Here is how I found the pressure at which TiSi2 (Fddd) has a lattice parameter a of 4.77 Å, to within 0.01 Å. All runs were done with SevenNet-l3i5 in SevenNet. Bear in mind that the calculations can be set up at 0, 4, 8, 12 and 16 GPa and at no other settings.

The first setting was 0 GPa, with a result of 4.80 Å. Since the value was too high and pressure usually shortens the lattice parameters, the sensible next step was 4 GPa. It gave 4.77 Å. Since this lies within the tolerance, the search was complete after two runs.